This section describes a search among 9 crystals of space group Pmn2_1 for one whose minimum direct gap equals 5.68 eV, within 0.20 eV. Each candidate is calculated individually with HSE06 in the unnamed plane-wave code. The geometries were taken from an earlier relaxation carried out with PBEsol.

The following table lists the candidates and their known mean atomic mass.

| candidate | mean atomic mass (u) |
|---|---|
| CsRbPb2I6 | 139.42 |
| CsRbPb2Br6 | 111.22 |
| Li3TaO4 | 33.22 |
| Li3VO4 | 16.97 |
| Li3PO4 | 14.47 |
| HfWO5 | 63.19 |
| BaCaH4 | 30.24 |
| SrCaH4 | 21.96 |
| CsRbPb2Cl6 | 84.55 |

For crystals of space group Pmn2_1, previous results indicate that the minimum direct gap is mostly smaller where the mean atomic mass is higher. The next candidate is chosen on this basis. The first candidate is SrCaH4, whose minimum direct gap comes out as 4.83 eV. Since the result falls short of the target, the next candidate should have a lower mean atomic mass. Li3PO4, at 14.47 u, is selected and yields 8.06 eV. Being above the target, this result points to a crystal with a higher mean atomic mass. Li3VO4, whose mean atomic mass is 16.97 u, gives 5.77 eV. The target of 5.68 eV is met by Li3VO4, which gives 5.77 eV. In total, three runs were required.